Finding the biaxial strain in the (0001) plane that gives Al3SbAs2 (P3m1) the wanted band gap

This memo describes a search for the biaxial strain in the (0001) plane at which Al3SbAs2 (P3m1) has a band gap of 0.319 eV, within 0.007 eV. Each run is a calculation with WC in PySCF 2.15.1. The calculations were performed on crystal structures previously relaxed with r2SCAN. Calculations can be run only at the following settings: -1, -0.5, 0, +0.5 and +1 %.

We start at 0 %, which gives 0.338 eV. That is above the target, but one point does not tell which way to go. A run at −1 % gives 0.407 eV. A linear estimate from the last two runs puts the target at about +0.28 %. We run the nearest available setting, +0.5 %, and get 0.305 eV. No available setting meets the tolerance. The target of 0.319 eV lies between the results for the neighbouring settings 0 % and +0.5 %, but neither result is close enough. The nearer one is +0.5 %, at 0.305 eV. A straight line between the two results reaches 0.319 eV at about +0.29 %.